To find a crystal among 16 crystals that contain barium with a formation energy of −3.189 eV/atom, within 0.100 eV/atom, the candidates were calculated one by one with MACE-MPA-0, using MACE.

The volume per atom of each candidate was already known from earlier calculations and is listed below.

```
candidate     structure  volume per atom (Å³)
BaNb2O6          P4/mmm                14.817
Ba4Cu2S3O3           Cm                22.707
Ba4Bi3            I-43d                45.971
BaNaZrNbO6        F-43m                14.242
Ba2LaCu3O6       P4/mmm                15.882
BaBe2Sb2         I4/mmm                24.471
Ba2ZrTiO6          P4mm                14.306
BaZr2PbO6        P4/mmm                15.170
KBa2Ta3O9         P-3m1                13.796
Ba3Al3Si2Ge         R32                27.715
BaGaSnH            P3m1                24.325
Ba2HfTiO6          Pmm2                14.186
Ba3Y2O6          I4/mmm                19.391
Ba2CdTe3           Pnma                38.837
BaCa2PbBiSbS       I4mm                34.720
Ba2SrTi3O9         P3m1                13.098
```

Previous results for crystals that contain barium indicated that the volume per atom and the formation energy mostly rose together, with a larger volume per atom usually meaning a higher formation energy. This informed the selection.

Starting with KBa2Ta3O9, the formation energy was found to be −2.962 eV/atom. The result was too high. A candidate with a smaller volume per atom was therefore chosen, Ba2SrTi3O9 at 13.098 Å³, and it gave −3.248 eV/atom. This was the crystal that had been sought, and the search ended there.